### Searching over the strain along [110] under uniaxial stress for a wanted volume per atom in TiNbPb2O6 (P4/mmm)

The question is at what strain along [110] under uniaxial stress the volume per atom of TiNbPb2O6 (P4/mmm) equals 13.374 Å³, give or take 0.007 Å³. Each run is a MACE-MPA-0 calculation in MACE 0.3.16. The available settings are 0, +1, +2 and +3 %, and no others.

A first run at 0 % comes out at 13.290 Å³. So far the result is too low. We know that stretching a crystal usually gives it more volume. That points to +1 %, which gives 13.334 Å³. Going by a straight line through the last two results, the target should be near +1.9 %. At +2 %, the nearest setting, we get 13.379 Å³. Close enough to the target of 13.374 Å³. The search ends after three runs.